Here the search runs over 12 crystals that contain silver. The aim is an elastic constant C12 of 28 GPa, within 5 GPa, and each candidate is calculated separately with PET-OMat-S in UPET. The following table gives, for each candidate, the formation energy obtained in earlier calculations.

| candidate | structure | formation energy (eV/atom) |
|---|---|---|
| Cu4Ag3 | I4/mmm | 0.05 |
| GaAgHg2Te4 | I-42m | −0.22 |
| CaAg3Pt2 | P6/mmm | −0.31 |
| NiAg | P4/mmm | 0.28 |
| MgAg2SiSe4 | I-42m | −0.51 |
| AlCo2Ag | Heusler | 0.08 |
| InCoAgPd | P3m1 | 0.16 |
| TiAl2Ag | I-4m2 | −0.17 |
| CoAg2Sn | P4/nmm | 0.09 |
| Ni2AgIr3 | P3m1 | 0.18 |
| AgI | zinc blende | −0.38 |
| GaCuAg | P3m1 | 0.03 |

Earlier results for crystals that contain silver show that those with a higher formation energy mostly have a higher elastic constant C12. This guides the choice of the next candidate.

1. The first candidate is CoAg2Sn, whose elastic constant C12 comes out as 76 GPa.
2. The result lies above the target. We therefore turn to a crystal with a lower formation energy, namely TiAl2Ag (−0.17 eV/atom), and obtain 89 GPa.
3. Contrary to the rule of thumb, TiAl2Ag lies further from the target. Evidently the formation energy is not the whole story, and we continue. To bring the value down, we move to a lower formation energy and take AgI, at −0.38 eV/atom. The calculation gives 25 GPa.

Since the result is within the tolerance, the search has found its crystal.